# Finding the pressure that gives ScAl3 (Cu3Au type) a chosen volume per atom

The volume per atom of ScAl3 (Cu3Au type) is to be brought to 15.5 Å³, within 0.1 Å³, by varying the pressure. Each run is a PBE calculation in VASP. Only the settings 0, 4, 8 and 12 GPa are available for runs.

A first run at 0 GPa yields 17.3 Å³. The result so far is too high. As pressure lowers the volume per atom, the search moves to 8 GPa, which yields 16.0 Å³. A linear estimate from the last two runs gives about 11.1 GPa. The next run uses the nearest setting, 12 GPa, and gives 15.5 Å³. That is within the tolerance. The search stops here, after three runs.